**Search over share of Pt replaced by Ir for a chosen transverse speed of sound of Pt (fcc)**

I looked for the share of Pt replaced by Ir that gives Pt (fcc) a transverse speed of sound of 1.99 km/s, allowing 0.10 km/s either way. The calculations use PBEsol in VASP. The available runs cover 0, 25, 50, 75 and 100 % and nothing in between.

At 25 % the result is 2.24 km/s.

The result lies above the target. I do not yet know which way to go, so I try 0 %, which gives 1.75 km/s. I found no setting that works. 0 % and 25 % are neighbouring settings, and the target of 1.99 km/s lies between their results, but neither result is within the tolerance. The closer one is 0 %, at 1.75 km/s. A straight line between the two results reaches the target at about 12 %.